Calculations with PBE in FLEUR MaX-R8.1 were performed for one candidate at a time, to identify which of 11 crystals of space group P-3m1 has a minimum direct gap of 1.4 eV within 0.1 eV. The calculations used crystal structures that had been relaxed with LDA. Each candidate is listed below with its mean atomic mass, which was available before the search.

```
candidate,mean atomic mass (u)
CaBe2As2,41.6
MgBe2P2,20.9
MgBe2N2,14.1
Pb3SeS2,127.4
Ca5ZnO6,30.1
Al5InN6,27.8
Ga5InN6,45.6
Mg2ZnO3,27.0
Mg5ZnO6,23.6
Sc5GaN6,31.5
Sc5InN6,35.3
```

For crystals of space group P-3m1, earlier results indicate that the minimum direct gap tends to be smaller when the mean atomic mass is higher. This was used to select the next candidate.

The first candidate is Ca5ZnO6, with a minimum direct gap of 3.7 eV. The value lies above the target. Ga5InN6, whose mean atomic mass is higher at 45.6 u, was calculated next and gives 0.9 eV. Connecting the last two results by a straight line gives a mean atomic mass of about 42.8 u for the target. The next candidate, CaBe2As2 (41.6 u), gives 1.4 eV. The result matches the target of 1.4 eV within the tolerance, so this is the crystal sought.